Our question is simple to state: what pressure brings the volume per atom of BaMnSb2 (I4/mmm) to 25.123 Å³, to within 0.300 Å³? Calculations with PET-OMat-S in UPET 0.3.1 will tell us. Runs are available at 0, 2, 4 and 8 GPa and at no other settings.

The first run, at 0 GPa, gives 30.546 Å³. Our current value is too high. Because pressure lowers the volume per atom, the next run uses 4 GPa, and the result is 27.536 Å³. From a linear estimate through the last two runs we get about 7.2 GPa, so we run at the nearest available setting, 8 GPa. It gives 25.308 Å³. This is within the tolerance of the target, so the search ends here after three runs.